The mean nearest-neighbour distance of Ga2GeS4 (R-3m) as a function of pressure, with a search for a target value

I look for the pressure at which the mean nearest-neighbour distance of Ga2GeS4 (R-3m) comes to 2.461 Å, within 0.003 Å, using rev-vdW-DF2 in VASP 6.6.1. I can give results for 0, 2, 4 and 8 GPa only, since these are the settings at which runs are possible.

At 0 GPa, the first result is 2.479 Å. The last result was too high. Since pressure usually brings the atoms closer together, the target lies toward 2 GPa, and that run gave 2.463 Å. That is close enough to the target of 2.461 Å, and the search ends here.